This search asks which of 13 crystals that contain gallium has a formation energy of -0.29 eV/atom, within 0.03 eV/atom. We calculate the formation energy with MACE-MPA-0 in MACE, one candidate at a time.

Earlier calculations supply these values of the mean nearest-neighbour distance for the candidates:

| candidate | structure | mean nearest-neighbour distance (Å) |
|---|---|---|
| Ga3Sb2P | C222_1 | 2.4877 |
| NaGa6Pd | P4/mmm | 2.6607 |
| AlGaB2N4 | Cm | 1.6735 |
| MnGaFePt | F-43m | 2.6157 |
| AlGaBi2 | Pmc2_1 | 2.7709 |
| AlGa2N3 | I-4m2 | 1.9347 |
| Al2Ga2As2PN | Cm | 2.1591 |
| Mn3Ga | P6_3/mmc | 2.5768 |
| GaIn3Sb4 | Cm | 2.7755 |
| Al2Ga3As4P | R3m | 2.4510 |
| La2AlGa3Ni2 | Amm2 | 2.6440 |
| AlGa2P3 | Cc | 2.3833 |
| AlGa3As2P2 | Cm | 2.4047 |

Among crystals that contain gallium, a larger mean nearest-neighbour distance mostly goes with a higher formation energy, according to earlier results. The search uses this to pick candidates. We start with AlGa2P3, whose formation energy comes out as -0.49 eV/atom. Since the value is too low, we move to a larger mean nearest-neighbour distance and calculate La2AlGa3Ni2 (2.6440 Å), which yields -0.60 eV/atom. The rule of thumb fails for La2AlGa3Ni2, whose result moves away from the target. Other factors besides the mean nearest-neighbour distance matter. To raise the value, the next candidate is AlGaBi2, with a larger mean nearest-neighbour distance of 2.7709 Å. It gives 0.04 eV/atom. From a straight line through the last two points, the target lies at a mean nearest-neighbour distance near 2.7055 Å. The nearest remaining crystal, NaGa6Pd at 2.6607 Å, returns -0.28 eV/atom. With this result inside the tolerance, the search is complete.